# Solving for the share of Ge replaced by As at which Si2Ge3Pb (Imm2) reaches a target density of states near the Fermi level

Task: find the share of Ge replaced by As that brings the density of states near the Fermi level of Si2Ge3Pb (Imm2) to 0.11 states/eV per atom. The result may deviate by 0.01 states/eV per atom. We compute with PBEsol in the unnamed plane-wave code. Only the following settings can be computed: 0, 3.7, 6.67 and 16.67 %.

We start at 16.67 %. The result is 0.25 states/eV per atom. An extreme setting was tried first. The value there is too high. Only one direction is left open. Setting 3.7 % is run next. It yields 0.13 states/eV per atom. Draw a straight line through the last two points. It meets the target near 1.5 %. At 0 %, the closest setting, we get 0.11 states/eV per atom. The result is close enough to 0.11 states/eV per atom. No further run is needed.